The question was at which share of O replaced by N the lattice parameter c of K2TaSbO6 (P4/mmm) reached 8.008 Å, within 0.001 Å. I answered it with calculations using MACE-MPA-0 in MACE. The calculations could only be run at 0, 3.33, 8.33 and 16.67 %.

I started at 0 %, which gave 8.005 Å. The result from the first run, made at an end setting, was too low. Because no setting existed past that end, the search could only continue in one direction, and 8.33 % gave 8.028 Å. Since the target fell between the values at 0 % and 8.33 %, I tried 3.33 %, which lies in between. That gave 8.012 Å. In the end there was no suitable setting. The target of 8.008 Å fell between the results of 0 % and 3.33 %, adjacent settings whose values both lay outside the tolerance. The nearer one was 0 %, with 8.005 Å, and a linear estimate placed the target near 1.4 %.